# The share of Se replaced by Te needed for a chosen band gap in PtSeS (single layer)

For PtSeS (single layer), which share of Se replaced by Te brings the band gap to 1.450 eV, within 0.030 eV? We calculate it with PBEsol, using GPAW. The crystal structures were relaxed beforehand with PBE, a different method from the one used here. The settings we can actually compute are 0, 33.3, 66.7 and 100 %, and no others.

At 66.7 % the result is 1.083 eV. The value falls short, but one run gives no direction. At 100 % we get 0.847 eV.

Drawing a line through the last two points puts the target near 15 %. We take 0 %, the closest option, and get 1.466 eV. That is within the tolerance, so the search stops here.